For In2Au (antifluorite), the biaxial strain in the (001) plane that gives a volume per atom of 23.788 Å³, within 0.020 Å³, is sought here with r2SCAN in the unnamed code. Calculations can be carried out only at the following settings: -0.8, 0, +0.8 and +1.6 %.

The search starts at +1.6 %, which gives 23.976 Å³. Physically, stretching a crystal usually gives it more volume. The value so far being too high, the next run uses 0 % and produces 23.689 Å³.

Next, a linear estimate through the last two runs gives about +0.55 %, so the run is made at +0.8 %, the nearest available. It gives 23.795 Å³. The search is complete, since this value is within the tolerance.